On the band gap of crystals that contain oxygen and the search for a target value

The aim is to find, among 9 crystals that contain oxygen, a crystal whose band gap equals 2.834 eV to within 0.100 eV. Candidates are evaluated successively by AM05 calculations with Quantum ESPRESSO. The crystal structures were relaxed beforehand with PBEsol. The table below lists the previously known mean atomic mass of each candidate.

```
candidate     structure  mean atomic mass (u)
TiO2              Fd-3m                 26.62
BaAl2SnO6           R32                 40.60
Ba3Ti2SnO9         Pmm2                 51.36
AgBiO2             C2/m                 87.21
Zn2SiO4          spinel                 31.83
MgAl2Ga2CdO8       Imm2                 32.72
Bi4PBrO4           C2/m                101.08
LaFe3O6            P3m1                 40.24
NbO2           fluorite                 41.63
```

For crystals that contain oxygen, prior data suggest that the mean atomic mass and the band gap move in opposite directions: a higher mean atomic mass mostly coincides with a smaller band gap. This relation is used to guide the search. The first candidate is AgBiO2, with a calculated band gap of 1.116 eV. The value lies below the target. The next candidate, Ba3Ti2SnO9, has a lower mean atomic mass of 51.36 u and gives 2.309 eV. The linear estimate based on the preceding two results gives a mean atomic mass of roughly 35.58 u. We therefore calculate MgAl2Ga2CdO8 (32.72 u), the closest remaining candidate, and obtain 2.792 eV. Accordingly, this is the crystal in question, and the search ends here.